# Finding a target maximum atomic spin moment among crystals of space group P-6m2 that contain oxygen

Which of 10 crystals of space group P-6m2 that contain oxygen has a maximum atomic spin moment of 2.7 μB, within 0.1 μB? To find out, the maximum atomic spin moment is calculated with PBEsol in GPAW 26.7.0 for one candidate at a time. The following table gives the density of states near the Fermi level for each candidate. All values come from earlier calculations.

<table>
<tr><th>candidate</th><th>DOS within 0.2 eV of the Fermi level (states/eV per atom)</th></tr>
<tr><td>MnIn2FeO6</td><td>0.194</td></tr>
<tr><td>Sc2CoSnO6</td><td>0.238</td></tr>
<tr><td>Ti2Te2O</td><td>0.936</td></tr>
<tr><td>Sc2CrN2O2</td><td>0.158</td></tr>
<tr><td>MnZnO2</td><td>0.162</td></tr>
<tr><td>BaSrCo2O6</td><td>0.465</td></tr>
<tr><td>MgCuO2</td><td>0.451</td></tr>
<tr><td>Ti2Se2O</td><td>0.981</td></tr>
<tr><td>Y2MoN2O2</td><td>0.284</td></tr>
<tr><td>Lu2MoN2O2</td><td>0.297</td></tr>
</table>

For crystals of space group P-6m2 that contain oxygen, earlier results indicate that the maximum atomic spin moment is mostly smaller where the density of states near the Fermi level is higher. The choice of candidates follows this trend.

Our first calculation is for Lu2MoN2O2, and the result is 0.6 μB. Since the value is too low, we choose MnZnO2, which has a lower density of states near the Fermi level of 0.162 states/eV per atom. The calculation yields 4.3 μB. From a straight line through the two latest results, the target should be near a density of states near the Fermi level of 0.220 states/eV per atom. The nearest candidate left is Sc2CoSnO6, at 0.238 states/eV per atom, with a result of 2.6 μB. This crystal therefore meets the target of 2.7 μB within the tolerance, and the search ends after three runs.